## Exercise: screening crystals of space group Cmmm that contain tungsten for a chosen shear modulus

Among 11 crystals of space group Cmmm that contain tungsten, which one has a shear modulus of 59 GPa, within 2 GPa? I find out with SevenNet-l3i5 calculations in SevenNet 0.13.0, one crystal at a time.

The table below lists the volume per atom of each candidate, taken from earlier calculations.

| candidate | volume per atom (Å³) |
|---|---|
| WMoSi4 | 13.6 |
| MnWMoB2 | 10.6 |
| WMo2O9 | 15.6 |
| TaW5 | 16.4 |
| TaW | 17.1 |
| FeWMoB2 | 10.5 |
| NbW | 17.1 |
| NbV2W3 | 15.6 |
| CoWMoB2 | 10.5 |
| IrWO4 | 11.6 |
| RuWMoB2 | 11.3 |

In earlier results for crystals of space group Cmmm that contain tungsten, the volume per atom and the shear modulus mostly move in opposite directions: a larger volume per atom usually means a lower shear modulus. I let this guide the search.

My first calculation is for TaW5, which gives 84 GPa. The result is above the target. I therefore choose TaW, with a larger volume per atom of 17.1 Å³, and get 59 GPa. With this result I have found the crystal I was looking for.